**Screening of crystals that contain copper by elastic constant C33**

A search was made among 10 crystals that contain copper for an elastic constant C33 of 217.3 GPa, within 5.0 GPa, with each candidate calculated in turn using WC in SIESTA. Previously calculated values of the formation energy for the candidates were as follows.

```
candidate	structure	formation energy (eV/atom)
ZnCu2SiS4	I-4	-0.66
Ga3CuP2Te2	P-4m2	-0.24
Cu2HgSiTe4	I-42m	-0.01
LaCuO2	P6_3/mmc	-2.39
CuBiNF	P3m1	-0.25
TlCuS2	P-4m2	-0.25
TlCuTe2	P-4m2	0.01
CaCuO2	P4/mmm	-2.00
CuPtSn2	P-3m1	-0.27
Cu7AgO4	R-3m	-0.36
```

In earlier results for crystals that contain copper, crystals whose formation energy was higher mostly had a lower elastic constant C33. Candidates were chosen with this in mind.

The first candidate was TlCuS2, whose elastic constant C33 came out as 78.2 GPa. The value lay below the target, so the search moved to a lower formation energy. For LaCuO2, with -2.39 eV/atom, the calculation gave 215.2 GPa. With this result the search was complete, as the crystal met the target.